**Finding the strain along [1-100] under uniaxial stress that gives Zn3Cd2Te4Se (R3m) a chosen minimum direct gap**

In this part I wanted to find out at which strain along [1-100] under uniaxial stress the minimum direct gap of Zn3Cd2Te4Se (R3m) reaches 0.429 eV, within 0.006 eV. To answer this I ran calculations with LDA in CP2K. For the geometry of each crystal I used structures relaxed earlier with PBEsol. I could only run the calculations at -2.4, -1.6, -0.8 and 0 %.

The first calculation was at 0 %, and the result was 0.471 eV.

Since I had started at one end of the range and the result was too high, I could only move in one direction. I chose -0.8 % next, and it gave 0.433 eV. Since this lies within the tolerance, I took it as the final result and stopped.